So for Ti4ZnGeC2 (P-6m2), we're looking for the biaxial strain in the (10-10) plane where the density comes out at 5.21 g/cm³, within 0.01 g/cm³. The runs are PBE, done in Quantum ESPRESSO 7.5. Runs are possible at -1, 0, +1 and +2 %. That's the full list.

The first run is at 0 %, and it gives 5.37 g/cm³.

Right now we are too high. Here is the physics: stretching a crystal usually lowers its density. That points to +1 %. The result is 5.29 g/cm³.

The straight line through the last two results reaches the target near +2.0 %. So next is +2 %, the closest we have. That gives 5.21 g/cm³.

This one is within the tolerance. So we are finished. It took three runs.